Screening films with (10-10) faces for a given surface energy

Which of 11 films with (10-10) faces has a surface energy of 0.523 J/m², within 0.030 J/m²? To answer this, I calculated the surface energy of one candidate after another with r2SCAN in GPAW 26.7.0.

From earlier calculations, I have the following values of mean nearest-neighbour distance for the candidates.

```
candidate,crystal structure,film,mean nearest-neighbour distance (Å)
BeS(10-10),wurtzite,17.7 Å,2.08
MgTe(10-10),wurtzite,4.0 Å,2.72
ZnO(10-10),wurtzite,8.5 Å,1.90
CdS(10-10),NiAs type,6.6 Å,2.67
GaAs(10-10),wurtzite,13.7 Å,2.43
AlInAs2(10-10),P-3m1,6.7 Å,2.66
ZnSe(10-10),wurtzite,10.5 Å,2.39
HfGeO4(10-10),P6_3mc,5.2 Å,1.77
InN(10-10),wurtzite,6.1 Å,2.07
MgS(10-10),wurtzite,13.9 Å,2.40
Al(10-10),hcp,7.4 Å,2.79
```

In earlier results for films with (10-10) faces, the ones whose mean nearest-neighbour distance is larger mostly have a surface energy that is lower. This trend, which I apply only within films with (10-10) faces, guided the choice.

For the first candidate, ZnO(10-10), the calculation gives 1.099 J/m². To bring the result down, I turned to MgS(10-10), which has a larger mean nearest-neighbour distance of 2.40 Å. Its result is 0.636 J/m². Drawing a straight line through the two most recent results gives a mean nearest-neighbour distance of roughly 2.52 Å. I therefore calculated GaAs(10-10) (2.43 Å), the nearest candidate left, and obtained 0.616 J/m². Because this is too high, I picked CdS(10-10) next, with a larger mean nearest-neighbour distance (2.67 Å). The calculation yields 0.539 J/m². This crystal is therefore the one I was looking for.